Among 8 films that contain tellurium, the crystal with an electron affinity of 3.79 eV, within 0.02 eV, was searched for by calculating candidates individually with WC in PySCF. All calculations were carried out on structures relaxed beforehand with PBEsol. The table below gives the band gap of every candidate as known from previous calculations.

<table>
<tr><th>candidate</th><th>crystal structure</th><th>film</th><th>band gap (eV)</th></tr>
<tr><td>GeSnTeSe(11-20)</td><td>R3m</td><td>8.4 Å</td><td>0.591</td></tr>
<tr><td>Pb2TeS(11-20)</td><td>R-3m</td><td>4.4 Å</td><td>1.421</td></tr>
<tr><td>CdPbTe2(11-20)</td><td>R-3m</td><td>8.8 Å</td><td>0.467</td></tr>
<tr><td>Ge5Te2Se2S(11-20)</td><td>R3m</td><td>8.0 Å</td><td>0.578</td></tr>
<tr><td>SnTe(001)</td><td>rock salt</td><td>15.7 Å</td><td>0.238</td></tr>
<tr><td>Pb5TeSe4(100)</td><td>C2/m</td><td>12.6 Å</td><td>0.578</td></tr>
<tr><td>Rh4SbAs3Te4(001)</td><td>–</td><td>12 Å, Sb at the surface</td><td>0.207</td></tr>
<tr><td>AlCuTe2(110)</td><td>I-42d</td><td>8.5 Å</td><td>0.783</td></tr>
</table>

For films that contain tellurium, previous calculations indicate that those with a larger band gap mostly have a smaller electron affinity, and the next candidate was chosen on this basis. The first candidate, GeSnTeSe(11-20), gave an electron affinity of 4.05 eV. Since the value was too high, AlCuTe2(110) was calculated next, its band gap of 0.783 eV being larger. The result was 3.89 eV. To lower the value, a candidate with a larger band gap was selected. Pb2TeS(11-20), with 1.421 eV, gave 3.33 eV. The search was therefore concluded without a match. The results, taken together with the guiding rule, place the band gap of the sought crystal between 0.783 eV and 1.421 eV, whereas no remaining candidate lies in that interval. Of the crystals examined, AlCuTe2(110) came nearest, with 3.89 eV.